Calculations with r2SCAN+rVV10 (unnamed code) are used to find the biaxial strain in the (0001) plane that brings the minimum direct gap of WMo3SeS7 (P3m1) to 1.299 eV, within 0.020 eV. Calculations are available only at the following settings: -1, 0, +1 and +2 %.

At +1 %, the initial calculation yields 1.076 eV. The value falls short of the target, and the direction of change is not yet known. A run at -1 % gives 1.312 eV. This meets the target of 1.299 eV within tolerance, and the search stops.